### Searching crystals of space group P-3m1 that contain selenium for a target formation energy

We search 11 crystals of space group P-3m1 that contain selenium for one with a formation energy of −0.431 eV/atom, within 0.040 eV/atom, and calculate each candidate in turn with r2SCAN+D3(BJ) in the unnamed plane-wave code. We start from the volume per atom of each candidate, which earlier calculations provide. These values appear in the table below.

```
candidate   volume per atom (Å³)
PtTeSe                     22.49
ZrSnSe4                    25.91
Zn2Al2Se5                  22.15
AlInCu2Se4                 23.66
NbTeSe                     24.45
Ca2Al2Se5                  25.63
ZrTeSe                     28.14
Zr2Se3S                    24.85
PdTeSe                     22.10
W2Se3S                     19.85
Mg2Al2Se5                  22.99
```

Among crystals of space group P-3m1 that contain selenium, a larger volume per atom mostly goes with a lower formation energy, according to earlier results. This guides which candidate we try. For ZrTeSe, the first candidate, we get −1.311 eV/atom. Since the value is too low, we try AlInCu2Se4, which has a smaller volume per atom (23.66 Å³). It gives −0.430 eV/atom. This crystal matches the target of −0.431 eV/atom, and the search ends.